The question is which thickness of a film with (110) faces brings the electron affinity of HgSe (zinc blende) to 5.054 eV, within 0.050 eV. Calculations with HSE06 in VASP answer it. All crystal structures come from an earlier relaxation with r2SCAN. The available settings are 4.3, 8.7, 13 and 17.4 Å. No others can be run.

Starting at 4.3 Å yields 3.965 eV.

The first setting lay at the edge of the range. The resulting value was too low. The search could only continue in one direction. It continued with 13 Å. The value there is 4.849 eV.

The direction was right, the step too short. So the search continues to 17.4 Å. The result is 5.053 eV.

The result lies within the tolerance. No further runs are needed.